### Which of the crystals that contain selenium has the wanted band gap?

Among 9 crystals that contain selenium, one with a band gap of 2.7 eV, within 0.1 eV, is wanted. The calculations are done with HSE06 in VASP, candidate by candidate. Before these calculations, the structures had been relaxed with another method, r2SCAN.

Before the search begins, the mean atomic mass is known for every candidate. The table lists these values.

| candidate | structure | mean atomic mass (u) |
|---|---|---|
| TlSe | NiAs type | 141.7 |
| Cd4PbSe2S3 | I4mm | 91.1 |
| ZnSn4Se5 | I4/mmm | 93.5 |
| InAgSe2 | R3m | 95.2 |
| TlCuSe2 | I-42d | 106.5 |
| MgCdHg2SeS3 | Pm | 89.1 |
| CdHg2SeS2 | Cmc2_1 | 109.4 |
| Mg3ZnSe4 | P-43m | 56.8 |
| MgZnSe2 | P-4m2 | 61.9 |

We can narrow the search with a trend seen in earlier results for crystals that contain selenium: those with a higher mean atomic mass mostly have a smaller band gap.

The search starts with TlCuSe2, which gives 0.0 eV. Too low. The next choice is Mg3ZnSe4, with a lower mean atomic mass of 56.8 u, and it yields 3.2 eV. From a linear estimate, a mean atomic mass of about 64.6 u should hit the target. Of the remaining crystals, MgZnSe2 is closest at 61.9 u, and its result is 2.9 eV. Since the result is above the target, we look for a higher mean atomic mass. MgCdHg2SeS3, at 89.1 u, gives 1.2 eV. The search ends without finding the crystal. As the rule guiding the search and the results so far suggest, its mean atomic mass should be between 61.9 u and 89.1 u. No candidate that has not yet been tried lies in this interval. Of the crystals computed, MgZnSe2 gave the closest value, 2.9 eV.